For SrAl2Si2 (P-3m1), the lattice parameter a should come to 4.173 Å, within 0.003 Å. Calculations with MACE-MPA-0 in MACE determine the pressure needed. Calculations are available only at the following settings: 0, 1, 2 and 3 GPa.

The first run, at 3 GPa, gives 4.152 Å. So far the result is too low. It is known that pressure usually shortens the lattice parameters. The search therefore continues with 1 GPa and obtains 4.193 Å. Drawing a straight line through the last two results puts the target near 2.0 GPa. At the nearest setting, 2 GPa, the result is 4.172 Å. With this value inside the tolerance, no further runs are needed.